WMo (Cmme): in-plane stress controlled by biaxial strain in the (001) plane

The question is which biaxial strain in the (001) plane gives WMo (Cmme) an in-plane stress of 7.44 GPa, allowing 0.80 GPa. It is settled by EAM calculations in LAMMPS 22 Jul 2025. Of all possible settings, only -1.6, -0.8, +0.8 and +1.6 % are covered by calculations.

At -0.8 %, the starting point, the result is -4.26 GPa. It is known that more stretching needs more tensile stress. With the current value too low, the next run uses +0.8 % and yields 3.89 GPa.

Drawing a straight line through the two latest results puts the target near +1.50 %. At +1.6 %, the nearest setting, the result is 7.46 GPa. Here the result is close enough to 7.44 GPa to fall within the tolerance, which ends the search.